At which pressure does the mean nearest-neighbour distance of LiInCuS3 (Imm2) reach 2.3687 Å, within 0.0020 Å? This is determined by calculations with PBE in VASP. No settings other than 0, 1.5, 3, 4.5 and 6 GPa were considered in the calculations.

The search is started at 0 GPa, where 2.3917 Å is obtained. The next run used 1.5 GPa, which gave 2.3807 Å. This setting was chosen on the side indicated by physics, since pressure usually brings the atoms closer together and the preceding value was too high. A linear estimate through the last two results gives about 3.1 GPa. The closest available setting, 3 GPa, is used next and yields 2.3698 Å. This value lies within the tolerance, so the search was concluded after three runs.